### Locating a chosen elastic constant C11 within crystals of space group P4/mmm

Among 11 crystals of space group P4/mmm, I searched for one whose elastic constant C11 equals 249.89 GPa to within 20.00 GPa, using PET-OMAD-S calculations in UPET, one candidate at a time.

The volume per atom of each candidate is known from earlier calculations and is listed below.

| candidate | volume per atom (Å³) |
|---|---|
| Cs2GaTlCl6 | 29.918 |
| Ta3Si5 | 14.802 |
| HfWC2 | 11.115 |
| CuAu | 14.184 |
| TaNbW2 | 16.529 |
| CuSe3 | 21.678 |
| Al7Ga | 16.249 |
| La6MgZn | 30.091 |
| Nb2CuRu | 15.130 |
| AlRh2W | 13.775 |
| LuBi2BrO4 | 16.887 |

I picked the next candidate using a trend seen in earlier results for crystals of space group P4/mmm, where those with a larger volume per atom mostly have a lower elastic constant C11. Starting with CuSe3, I obtain 148.09 GPa. Since the result falls short of the target, the next candidate has a smaller volume per atom. I took LuBi2BrO4 (16.887 Å³) and obtained 185.53 GPa. The value is below the target. Moving to a smaller volume per atom, I calculated AlRh2W, whose volume per atom is 13.775 Å³, and found 433.94 GPa. Linearly, the last two results suggest a volume per atom of roughly 16.081 Å³. The nearest remaining candidate, Al7Ga (16.249 Å³), gives 121.02 GPa. From a linear estimate based on the last two results, the target corresponds to a volume per atom near 15.230 Å³. The closest remaining candidate is Nb2CuRu, with 15.130 Å³. Its result is 250.60 GPa. This crystal is therefore the one I was looking for.